At what shear strain between [1-100] and [11-20] does the mean nearest-neighbour distance of MoSe2 (P6_3/mmc) come to 2.497 Å, within 0.001 Å? To answer this, we ran calculations with PET-OMAD-S+D3(BJ) in UPET at a sequence of settings. The set of settings we were able to run comprises 0, +2.25, +4.5 and +6.75 % and nothing else.

At 0 %, the first calculation returned 2.501 Å. After the first run, made at an extreme of the range, came out too high, the direction of the search was fixed, and the following run at +4.5 % produced 2.488 Å. Drawing a straight line through the two most recent results puts the target near +1.4 %. We therefore chose +2.25 %, which is as close as the settings allow, and found 2.494 Å. The settings 0 % and +2.25 % are neighbours, and the target of 2.497 Å lies between their results, yet both miss it by more than the tolerance allows. The closest result came from +2.25 %, at 2.494 Å, and a linear interpolation suggests the target would be reached at about +1.3 %.

For reference, every run mentioned above is collected in the following table in the order it was carried out.

```
strain (%)  mean nearest-neighbour distance (Å)
0                                         2.501
4.5                                       2.488
2.25                                      2.494
```